On the strain along [100] under uniaxial stress required for a chosen mean nearest-neighbour distance in HfTi3Si4 (Pmmm)

Using UPET at the PET-MAD-S 1.6 level, we search for the strain along [100] under uniaxial stress at which HfTi3Si4 (Pmmm) attains a mean nearest-neighbour distance of 2.619 Å, to within 0.002 Å. The settings considered here are limited to -3, -2, -1 and 0 %.

A first run is performed at 0 % and gives 2.623 Å.

The present value is too high. Because stretching a crystal usually moves its atoms apart, the appropriate next setting is −1 %, and this yields 2.611 Å. Neither of the neighbouring settings −1 % and 0 % reproduces 2.619 Å within the tolerance, although their results lie on either side of it. The closest value, 2.623 Å, is that of 0 %. A linear estimate between the two places the target at about −0.3 %.